Using r2SCAN in the unnamed code, the pressure is varied until the density of Ti2NbAlC2 (P3m1) lies within 0.02 g/cm³ of 5.44 g/cm³. Runs are possible at 0, 3, 6, 9 and 12 GPa only, so the answer has to be one of these settings.

With the setting at 0 GPa, the first result is 5.12 g/cm³. The value so far is too low. Since pressure raises the density, the next setting is 6 GPa, which gives 5.29 g/cm³. Drawing a straight line through the last two results puts the target at about 11.3 GPa. Of the available settings, 12 GPa is nearest, and it gives 5.44 g/cm³. That result lies close enough to 5.44 g/cm³, so no further run is needed.